### Matching a target entropy at 298 K within a set of crystals that contain antimony

We want to find which of 10 crystals that contain antimony has an entropy at 298 K of 18.0 J/(K·mol of atoms), within 0.7 J/(K·mol of atoms). We calculate the entropy at 298 K for one candidate at a time with PBEsol in Quantum ESPRESSO.

The following table shows the volume per atom of the candidates, which earlier calculations provide.

| candidate | structure | volume per atom (Å³) |
|---|---|---|
| PtSb2 | Pa-3 | 22.44 |
| BaSb2O6 | P-31m | 15.89 |
| ScPtSb | half-Heusler | 20.90 |
| SrZnSbF | P4/nmm | 21.08 |
| AlBSbN | R3m | 14.40 |
| TiIrSb | half-Heusler | 18.97 |
| Sr2CaSbN | P4/mmm | 25.45 |
| SrAuSb | P6_3/mmc | 27.26 |
| KMgSb | P4/nmm | 30.92 |
| Al4SbP3 | P-43m | 22.38 |

For crystals that contain antimony, earlier results link a larger volume per atom to a higher entropy at 298 K in most cases, and this guides the choice.

We start with KMgSb, whose entropy at 298 K comes out at 39.1 J/(K·mol of atoms). With the result above the target, we turn to a smaller volume per atom. The candidate TiIrSb has a volume per atom of 18.97 Å³ and gives 31.4 J/(K·mol of atoms). Because the result is too high, we move to a smaller volume per atom and choose AlBSbN (14.40 Å³). Its result is 18.0 J/(K·mol of atoms). This matches 18.0 J/(K·mol of atoms) within the tolerance, so the search ends here after three runs.